A search among crystals that contain boron for a given formation energy

A search was undertaken among 12 crystals that contain boron for a formation energy of −0.25 eV/atom, within 0.05 eV/atom. Candidates are treated individually, with r2SCAN+D3(BJ) in the unnamed plane-wave code.

The mean atomic mass of each candidate is already known and is listed in the following table.

| candidate | mean atomic mass (u) |
|---|---|
| AlGa2BAs4 (Pmm2) | 60 |
| B3Sb2P (Cmc2_1) | 51 |
| InB2N3 (R32) | 30 |
| GaB2N3 (R32) | 22 |
| GaB3AsN3 (Pmm2) | 27 |
| GaB5PN5 (P3m1) | 19 |
| AlB5PN5 (P3m1) | 15 |
| BSbO4 (I4_1/amd) | 33 |
| AlB3P4 (Imm2) | 23 |
| Sc3B5N8 (P3m1) | 19 |
| AlGaB10As2N10 (P1) | 21 |
| AlBSbN (P-6m2) | 43 |

For crystals that contain boron, a higher mean atomic mass has mostly been accompanied by a higher formation energy in earlier results. This relation is used to direct the search.

The search started from AlB5PN5, for which the calculated formation energy is −0.56 eV/atom.

The result lies below the target. Accordingly, GaB2N3 was selected, whose mean atomic mass of 22 u is higher. Its calculation yielded −0.58 eV/atom.

The result for GaB2N3 did not follow the rule of thumb and moved away from the target. The mean atomic mass is therefore not the sole determinant, and the search continues. As the value is too low, the search moved to a higher mean atomic mass, taking InB2N3 (30 u). The outcome was −0.26 eV/atom.

This crystal meets the requirement, and the search is accordingly closed.